## Choosing one of the crystals of space group P3m1 that contain nitrogen by its density

My aim was to find a crystal among 10 crystals of space group P3m1 that contain nitrogen with a density of 14.4 g/cm³, allowing a deviation of 0.4 g/cm³. Each candidate was calculated separately with PBEsol in VASP. For every candidate the mean atomic mass was known beforehand, as shown in the table.

| candidate | mean atomic mass (u) |
|---|---|
| Nb2Mo2CN3 | 53.97 |
| Ta2W3C2N3 | 97.95 |
| HfTi2MoN4 | 53.28 |
| ZrHf2CN2 | 81.37 |
| AlIn2As2N | 70.08 |
| YAlIn2N4 | 50.19 |
| Zr2Hf2CN3 | 74.18 |
| AlGa2PN2 | 37.57 |
| TiNbCrN3 | 39.13 |
| Hf2WCN2 | 96.81 |

Since earlier results for crystals of space group P3m1 that contain nitrogen show that a higher mean atomic mass mostly means a higher density, I used the mean atomic mass to decide where to look next.

1. For Zr2Hf2CN3, the first candidate, I got a density of 10.4 g/cm³.
2. Because the result was too low, I looked for a higher mean atomic mass and chose Ta2W3C2N3 at 97.95 u. I got 15.6 g/cm³.
3. The straight line through the two most recent results meets the target at a mean atomic mass of about 92.46 u. The nearest candidate still left was Hf2WCN2 (96.81 u), which gave 14.3 g/cm³.

That meets the target of 14.4 g/cm³ within the tolerance, so this is the crystal I wanted, found after three runs.